The task is to find, among 10 crystals that contain yttrium, one with a mean nearest-neighbour distance of 2.2311 Å, give or take 0.0400 Å. Candidates are calculated one by one with PET-OMat-S in UPET. For every candidate, the mean atomic mass is known in advance:

```
candidate  structure  mean atomic mass (u)
YSc4N5          I4/m                  33.9
YScC3N6           Cm                  23.1
YCuAs2        P4/nmm                  75.6
YFeNiSi2       I-4m2                  51.9
Y2MnCoPb2      P-4m2                 117.7
Cs2LiYCl6      Fm-3m                  57.4
YAl3Ga2N6         Cm                  32.8
LaY2           P-6m2                 105.6
YZr2InN4        Cmmm                  55.3
YCoIr4          Cmmm                 152.8
```

For crystals that contain yttrium, past results indicate that the mean atomic mass and the mean nearest-neighbour distance tend to rise together. A higher mean atomic mass therefore points to a larger mean nearest-neighbour distance, which informs the next choice.

1. The first candidate is Cs2LiYCl6, with a mean nearest-neighbour distance of 2.8694 Å.
2. Since the value is above the target, a crystal with a lower mean atomic mass comes next. YScC3N6, whose mean atomic mass is 23.1 u, yields 1.4196 Å.
3. Joining the last two results with a straight line gives a mean atomic mass of about 42.3 u for the target, and among the remaining crystals YSc4N5 (33.9 u) lies nearest. Its result is 2.2339 Å.

With that result, the search has found its crystal, after three runs.